**Screening crystals that contain sulfur for a chosen longitudinal speed of sound**

Here 15 crystals that contain sulfur are screened for a longitudinal speed of sound of 4.42 km/s, with a tolerance of 0.08 km/s, by calculating one candidate after the other with PET-MAD-S 1.6 in UPET 0.3.1. From earlier calculations, the mean nearest-neighbour distance of each candidate is already known:

```
candidate             mean nearest-neighbour distance (Å)
CdCu2GeS4 (Aem2)                                     2.30
TiZnTl2S4 (C2/m)                                     2.59
InTlAg2S4 (I-4)                                      2.51
Sn2Pb4TeSe2S3 (Cm)                                   2.86
Ba2Ag2CS (P-6m2)                                     2.71
In2CS (P3m1)                                         2.28
Hg5Se4S (R3m)                                        2.65
Hf2Ti2SeS7 (Cm)                                      2.46
GaIn2Cu3Se3S3 (P31m)                                 2.37
Hg4SeS3 (P-43m)                                      2.59
In2Cu2SeS3 (C2)                                      2.36
K4Se5S (Cm)                                          2.70
Nb4P4SeS3 (C2)                                       2.48
CdS (zinc blende)                                    2.54
Sn4Se7S (P1)                                         2.51
```

The choice of candidates is guided by earlier results for crystals that contain sulfur, in which a larger mean nearest-neighbour distance has mostly gone together with a lower longitudinal speed of sound.

1. Hg5Se4S was calculated first and gives a longitudinal speed of sound of 2.88 km/s.
2. That is too low, so the next candidate should have a mean nearest-neighbour distance that is smaller: GaIn2Cu3Se3S3, with 2.37 Å. It gives 4.25 km/s.
3. Following a linear estimate based on the last two results, a mean nearest-neighbour distance near 2.34 Å should hit the target. Among the candidates left, In2Cu2SeS3 (2.36 Å) is nearest and gives 4.41 km/s.

Since this meets the target value 4.42 km/s, the search is finished.